# Tuning the density of states near the Fermi level of TiWTe4 (single layer) by share of Te replaced by Se

At which share of Te replaced by Se does the density of states near the Fermi level of TiWTe4 (single layer) reach 0.607 states/eV per atom, within 0.002 states/eV per atom? This is answered here by calculations with LDA in FLEUR. The crystal structures had been relaxed with PBEsol before these calculations. For reference, the available settings are 0, 25, 50, 75 and 100 %, and no others.

At 100 %, the first calculation yields 0.566 states/eV per atom. Since the first run already used the outermost setting and fell short, only one side of the range is left to try. With 50 %, the value comes out at 0.612 states/eV per atom. Since the runs at 50 % and 100 % bracket the target, we try 75 %, which lies between them. The result is 0.608 states/eV per atom. The value is now close enough to 0.607 states/eV per atom, and the search ends after three runs.